### Selection among crystals that contain hafnium by formation energy

The aim is to find, among 11 crystals that contain hafnium, a crystal whose formation energy equals -2.392 eV/atom to within 0.100 eV/atom. Candidates are evaluated successively by PBE calculations with VASP 6.6.1. For each candidate, the volume per atom has been determined in earlier calculations. These values are collected below.

| candidate | volume per atom (Å³) |
|---|---|
| HfAl2Co2 (Pbcm) | 14.2 |
| HfTaSi4 (F222) | 15.4 |
| Hf6Co16Ge7 (Fm-3m) | 13.2 |
| Hf3CoNiSi3 (Amm2) | 15.3 |
| HfTi2Pb3O9 (P4/mmm) | 13.2 |
| LiHf2AlO6 (Pmm2) | 12.9 |
| ZrHfGe2O8 (C2/m) | 11.4 |
| Hf3TiC3N (R3m) | 11.8 |
| ZrHfO4 (Pban) | 11.4 |
| Zr3Hf2O10 (R-3m) | 11.1 |
| HfVGe (I4/mmm) | 16.7 |

Within crystals that contain hafnium, a larger volume per atom has mostly been found together with a higher formation energy in previous results, and this observation informs which candidate is examined next.

1. We begin with Hf6Co16Ge7, for which the formation energy comes out as -0.472 eV/atom.
2. The result being too high, the search proceeds to Zr3Hf2O10, whose volume per atom of 11.1 Å³ is smaller. It returns -3.425 eV/atom.
3. A linear estimate from the two most recent results suggests a volume per atom of approximately 11.8 Å³. The nearest remaining candidate is Hf3TiC3N, with 11.8 Å³, which yields -1.196 eV/atom.
4. The value lies above the target. The next candidate, ZrHfGe2O8, has a smaller volume per atom of 11.4 Å³ and gives -2.478 eV/atom.

This crystal is therefore the one sought, and the search ends after four runs.